Locating a crystal of specified work function among films with (0001) faces

Candidates are drawn from 8 films with (0001) faces, and for each in turn the work function is calculated with PBE+D3(BJ) in CP2K. The aim is a value of 3.706 eV, within 0.050 eV. The table below lists the mean nearest-neighbour distance for each candidate, taken from earlier calculations.

| candidate | crystal structure | film | mean nearest-neighbour distance (Å) |
|---|---|---|---|
| BaSn3(0001) | P6_3/mmc | 8.1 Å | 3.249 |
| La2Al3In3(0001) | – | 9 Å, In at the surface | 2.964 |
| Te(0001) | P3_121 | 9.9 Å | 2.848 |
| Rb(0001) | – | 8 Å, Rb at the surface | 4.675 |
| K(0001) | – | 8 Å, K at the surface | 4.675 |
| Cs(0001) | – | 8 Å, Cs at the surface | 4.675 |
| LaAl3(0001) | – | 9 Å, Al at the surface | 2.859 |
| Na(0001) | – | 8 Å, Na at the surface | 3.639 |

For films with (0001) faces, earlier calculations indicate that the work function is mostly smaller where the mean nearest-neighbour distance is larger. The selection of candidates follows this trend.

Rb(0001) is taken first. Its work function is 2.381 eV.

The result falls short of the target. The next candidate is therefore BaSn3(0001), whose mean nearest-neighbour distance is smaller at 3.249 Å, and it yields 3.520 eV.

A straight line through the last two results puts the target at a mean nearest-neighbour distance of about 3.016 Å. Of the candidates left, La2Al3In3(0001) comes nearest (2.964 Å), and it gives 3.708 eV.

This crystal meets the target within the tolerance and is the one sought, found after three runs.